## Finding the strain along [1-100] under uniaxial stress that gives Sc2Ge2Te5 (P-3m1) a chosen volume per atom

Using rev-vdW-DF2 in VASP, we search for the strain along [1-100] under uniaxial stress at which the volume per atom of Sc2Ge2Te5 (P-3m1) comes to 28.674 Å³, allowing a deviation of 0.020 Å³. The calculations cover only the settings 0, +1, +2 and +3 %.

The first run, at 0 %, gives 28.536 Å³. So far the value is too low. Given that stretching a crystal usually gives it more volume, the search turns to +2 %, where the calculation yields 28.831 Å³. A straight line through the last two runs reaches the target at about +0.9 %. The nearest available setting is +1 %, and it gives 28.682 Å³. The result is close enough to the target of 28.674 Å³, so no further run is needed.